### Finding the shear strain between [1-100] and [0001] that gives Pb2SeS (R-3m) a chosen band gap

Question: at which shear strain between [1-100] and [0001] does the band gap of Pb2SeS (R-3m) reach 0.362 eV, within 0.008 eV? Calculations with PBE in VASP 6.6.1 answer it. Runs are possible only at the following settings: 0, +1.5, +3 and +4.5 %.

Starting at 0 %, the result is 0.459 eV.

The value from the first run, taken at an end of the range, is too high. This leaves the settings on one side only, and +3 % comes next, giving 0.366 eV.

This matches the target of 0.362 eV within the tolerance, so the search ends after two runs.